**Which share of V replaced by Nb brings V (bcc) to the target density?**

Using PET-OMAD-S in UPET, we look for the share of V replaced by Nb at which V (bcc) has a density of 8.37 g/cm³, give or take 0.10 g/cm³. Calculations are only available at the following settings: 0, 25, 50, 75 and 100 %.

The first run, at 25 %, gives 7.24 g/cm³.
This is below the target, and one point is not enough to show which way to move. A second run at 50 % gives 7.82 g/cm³.
From a straight line through the two latest points, the target should lie near 74 %. At 75 %, the nearest available setting, we get 8.32 g/cm³.
That is within the tolerance, so the search stops here.

The table below lists every run from this section in the order it was carried out.

```
share replaced (%)  density (g/cm³)
25                             7.24
50                             7.82
75                             8.32
```